This search looked for the share of Ge replaced by Si that gave BaGeO3 (P2_12_12_1) a band gap of 3.68 eV, within 0.01 eV. The band gap was calculated with PBEsol, using GPAW 26.7.0. Because runs were possible at 0, 25, 50, 75 and 100 % only, the search was restricted to this set of settings.

The first run, at 100 %, gave 4.71 eV. With the first result too high at the outermost setting, only one direction was left to search. I then ran 75 %, and it gave 4.19 eV. A linear estimate based on the last two runs gave about 50 %. The run at the nearest available setting, 50 %, gave 3.98 eV. The last two runs, joined by a straight line, pointed to about 14 %. Since the nearest available setting was 25 %, the run was made there. It gave 3.71 eV. The direction was right but the step was too small. A run further on, at 0 %, gave 3.68 eV. As this was close enough to 3.68 eV, the search was finished.

The table below gives every run that was made, in the order in which it was done.

```
share replaced (%)  band gap (eV)
100                          4.71
75                           4.19
50                           3.98
25                           3.71
0                            3.68
```